Which of 12 crystals that contain magnesium has a Young's modulus of 82.03 GPa, within 6.00 GPa? The Young's modulus is calculated with PBEsol in VASP, one candidate at a time. Known volume per atom of the candidates, from earlier calculations, is listed below.

```
candidate    structure  volume per atom (Å³)
Mg3SnO           Pm-3m                16.379
MgTe         rock salt                25.762
Mg6AsP3           R-3m                21.871
MgSnN2            R-3m                11.216
MgS          rock salt                17.350
Mg3HgTe2S2        P3m1                27.972
BaMg2Bi2         P-3m1                33.296
Mg2AlCuS4        I-42m                20.206
Mg3ZnSi4O12         C2                10.940
K2MgO2            Immm                17.921
SrMgS2            R-3m                21.740
Mg2Ga3InO8        R-3m                11.043
```

Earlier results for crystals that contain magnesium show that those with a larger volume per atom mostly have a lower Young's modulus. This guides the choice here.

First: Mg6AsP3, with a Young's modulus of 93.13 GPa.

That is too high, so a crystal with a larger volume per atom is next: MgTe, at 25.762 Å³. It gives 81.60 GPa.

That matches the target of 82.03 GPa, so this is the crystal sought. The search ends after two runs.